Target: a surface energy of 0.520 J/m², within 0.009 J/m². Candidates: 10 films that contain cadmium. Each is calculated in turn with PET-MAD-S 1.6+D3(BJ) in UPET 0.3.1.

Known values of the mean nearest-neighbour distance from earlier calculations are listed for all candidates.

```
candidate,crystal structure,film,mean nearest-neighbour distance (Å)
Cd4SeS3(010),Cm,6.4 Å,2.4929
ZnBe3Cd2Te3Se3(10-10),P31m,12.2 Å,2.3376
ZnCdSeS(010),Pmc2_1,14.1 Å,2.4045
ZnCd2Te3(11-20),P3m1,4.6 Å,2.6674
Cd5Se2S3(010),Cm,8.4 Å,2.5053
CdS(110),zinc blende,16.8 Å,2.4974
HgCdTe2(11-20),R3m,4.7 Å,2.7575
ZnCd4Te4Se(100),I-4m2,4.5 Å,2.6559
CdHgS2(100),Pmn2_1,8.5 Å,2.4829
CdSe(11-20),wurtzite,4.3 Å,2.5770
```

For films that contain cadmium, earlier results link the mean nearest-neighbour distance to the surface energy. A larger mean nearest-neighbour distance mostly means a lower surface energy. Candidates are chosen accordingly.

First, Cd4SeS3(010) is tried. Its surface energy is 0.544 J/m².

The value lies above the target. So the next candidate should have a larger mean nearest-neighbour distance. Cd5Se2S3(010) is chosen, at 2.5053 Å. Its result is 0.522 J/m².

Its value meets the target of 0.520 J/m² within the tolerance. The search stops with this crystal.